Which strain along [001] under uniaxial stress puts the volume per atom of CoNiPd2O4 (P2/m) at 10.208 Å³, within 0.006 Å³? Calculations with PBEsol in VASP settle it. Runs are only available at -4.5, -3, -1.5 and 0 %.

Starting at 0 %: 10.261 Å³. The value is too high, and since stretching a crystal usually gives it more volume, the next run uses -1.5 %. It gives 10.227 Å³.

The last two runs, joined by a straight line, put the target near -2.3 %. The closest available, -3 %, gives 10.195 Å³. There is no setting that hits 10.208 Å³. It falls between the results of the adjacent settings -3 % and -1.5 %, both outside the tolerance. Closest: -3 %, with 10.195 Å³. By linear interpolation the target corresponds to about -2.4 %.